The mean nearest-neighbour distance of crystals that contain chromium and the search for a given value

The question was which of 11 crystals that contain chromium has a mean nearest-neighbour distance of 1.593 Å, within 0.020 Å. The mean nearest-neighbour distance had to be calculated with CHGNet 0.3.0 in the chgnet package for one candidate at a time. Each candidate's mean atomic mass, known in advance, is given below:

\begin{tabular}{lrr}
\hline
candidate & structure & mean atomic mass (u) \\
\hline
Ti4CrMoN6 & C2/m & 35.29 \\
SrCrInO4 & I4mm & 45.49 \\
NbCrS2O10 & P4 & 26.36 \\
Cr2CdSe4 & spinel & 76.04 \\
SrCaZrCrO6 & Pmmm & 36.69 \\
Cr2AlC & P6\_3/mmc & 35.75 \\
CrO2 & P4\_2nm & 28.00 \\
NbCrN2 & Pmm2 & 43.23 \\
CrSi & P2\_13 & 40.04 \\
MnCr4FeB4 & P4/m & 36.20 \\
Hf3Nb2Cr3N8 & Pm & 61.83 \\
\hline
\end{tabular}

In earlier results for crystals that contain chromium, the mean atomic masses and mean nearest-neighbour distances mostly rise together, a higher mean atomic mass going with a larger mean nearest-neighbour distance. I used this when choosing among the candidates. Starting with Cr2AlC, I obtained a mean nearest-neighbour distance of 2.138 Å. This value is too high. A lower mean atomic mass was called for, so I chose CrO2, at 28.00 u, which gave 1.902 Å. To bring the value down, the next crystal needed a lower mean atomic mass. I took NbCrS2O10, with 26.36 u, and the result was 1.581 Å. This is the crystal I was looking for, so the search ends here.